Picking a crystal with a given band gap from crystals that contain selenium

Which of these 16 crystals that contain selenium reaches a band gap of 1.13 eV (within 0.08 eV)? We check one candidate after another with PBE+D3(BJ) calculations in GPAW. The crystal structures had been relaxed with PBEsol before these calculations. For each candidate the mean atomic mass is already available:

```
candidate      structure  mean atomic mass (u)
Cd3Hg3TeSe2S3       P31m                 110.1
MgCd2HgSe4            Cm                  95.7
Mg2TeSe             R-3m                  63.8
CdCu2SnSe4         I-42m                  84.3
MgZnCd2Se4            Cm                  78.8
AuBiSe2             P3m1                 141.0
MgZn3Se4           I-42m                  67.0
Mg4Te2SeS           Pmm2                  57.9
InAgSe2             P3m1                  95.2
Cd2Hg3Te4Se         Imm2                 141.6
CdSe            wurtzite                  95.7
ZnBeSe2              R3m                  58.1
MgZn2CdSe4          Amm2                  72.9
Cd2SeS               R3m                  84.0
BeCdSeS              R3m                  58.1
Al2Ag2SeS3            C2                  55.6
```

Among crystals that contain selenium, a higher mean atomic mass has mostly gone together with a smaller band gap in earlier results, which helps guide the choice here.

First up is Cd3Hg3TeSe2S3, with a band gap of 0.00 eV. Since that falls short, we go for a lower mean atomic mass. MgZn2CdSe4, with a mean atomic mass of 72.9 u, gives 1.31 eV. Drawing a straight line through the last two points, the target should be near a mean atomic mass of 78.0 u. We take MgZnCd2Se4 (78.8 u), the nearest one left, and get 1.09 eV. This is close enough to the target of 1.13 eV, so the search ends with this crystal after three runs.